For SiC3 (P-4m2), the biaxial strain in the (001) plane was sought at which the calculated density equals 3.211 g/cm³ within 0.010 g/cm³. All runs used PBEsol in Quantum ESPRESSO. Only the settings 0, +1.5, +3 and +4.5 % were accessible in the calculations.

A value of 3.279 g/cm³ is obtained in the first run, at +1.5 %. The value obtained so far is too high. Since stretching a crystal usually lowers its density, the next run uses +3 %, which gives 3.205 g/cm³. This lies within the tolerance, so the search ends here.